Biaxial strain in the (001) plane and the density of AlP (zinc blende)

The task is to find the biaxial strain in the (001) plane at which AlP (zinc blende) has a density of 2.295 g/cm³, within 0.005 g/cm³. The runs use PBEsol in ABINIT. Only the following settings are available: -1.5, 0, +1.5 and +3 %.

First run: 0 %, giving 2.353 g/cm³.
Because stretching a crystal usually lowers its density and the current value is too high, the next setting to try is +1.5 %. This yields 2.321 g/cm³.
A straight line through the last two runs reaches the target at about +2.7 %. The nearest available setting is +3 %. It gives 2.292 g/cm³.
The tolerance is met. The search stops here.